# On the share of Hg replaced by Cd at which MgHg2Te3 (I-4m2) attains a prescribed volume per atom

We seek the share of Hg replaced by Cd at which MgHg2Te3 (I-4m2) attains a volume per atom of 34.774 Å³, within 0.009 Å³, using r2SCAN calculations in VASP. Calculations are, however, available only at 0, 25, 50, 75 and 100 %, so the answer must be drawn from these settings alone.

We begin at 25 %, which gives 34.873 Å³. The value exceeds the target. Since one run alone does not reveal the direction of change, a further calculation is performed at 50 %, yielding 34.824 Å³.

Taking the last two results to lie on a straight line gives an estimate of about 76 %, and the run is made at the nearest available setting, 75 %. It gives 34.776 Å³. This falls within the tolerance, and the search concludes after three runs.

The runs described above are listed in the table below, in the order in which they were carried out.

| share replaced (%) | volume per atom (Å³) |
|---|---|
| 25 | 34.873 |
| 50 | 34.824 |
| 75 | 34.776 |